One candidate at a time, PET-MAD-S 1.6 runs in UPET look for a crystal among 15 crystals of space group Pmm2 that contain phosphorus with a volume per atom of 20.711 Å³, within 0.600 Å³.

Already known for all candidates is the mean atomic mass:

| candidate | mean atomic mass (u) |
|---|---|
| KNaPbPN | 63 |
| Sr2Li2AsP | 49 |
| Cu3AsP | 59 |
| Al2In2Sb3P | 85 |
| AlGaSbP | 62 |
| GaIn3P4 | 67 |
| Al2In2As3P | 67 |
| LuGaAsP | 88 |
| Al2In2Bi3P | 118 |
| GaBAsP | 47 |
| AlInBiP | 95 |
| Ga4AsP3 | 56 |
| Cd4PTe2Br | 102 |
| AlGaBiP | 84 |
| Al4AsP3 | 34 |

Since a higher mean atomic mass has mostly meant a larger volume per atom for crystals of space group Pmm2 that contain phosphorus in earlier results, the next candidate is picked by its mean atomic mass.

The search starts with AlGaSbP, which gives 24.507 Å³.

The result is too high. Next comes GaBAsP, whose mean atomic mass is lower (47 u). It gives 16.709 Å³.

A straight line through the last two results puts the target at a mean atomic mass of about 55 u. Of those left, Ga4AsP3 comes nearest (56 u) and gives 20.840 Å³.

The result meets the target of 20.711 Å³, which ends the search with this crystal.